We look for the share of Zr replaced by Sn that brings the density of ZrC (zinc blende) to 6.39 g/cm³, allowing a deviation of 0.08 g/cm³. The runs are PBE calculations carried out in ABINIT 10.8.3. Calculations are available only at 0, 25, 50, 75 and 100 %, so the answer has to be chosen from among these settings.

We begin at 100 % and obtain 6.59 g/cm³. We started at one end of the available settings, and the value there is too high. Only the settings on the opposite side can help, so the next run uses 75 % and yields 6.20 g/cm³. The search therefore stops without success. The results for 75 % and 100 %, two neighbouring settings, enclose 6.39 g/cm³, but neither is within the tolerance. We report 75 % as the closest, with 6.20 g/cm³, and note that a straight line between the two results reaches the target at about 87 %.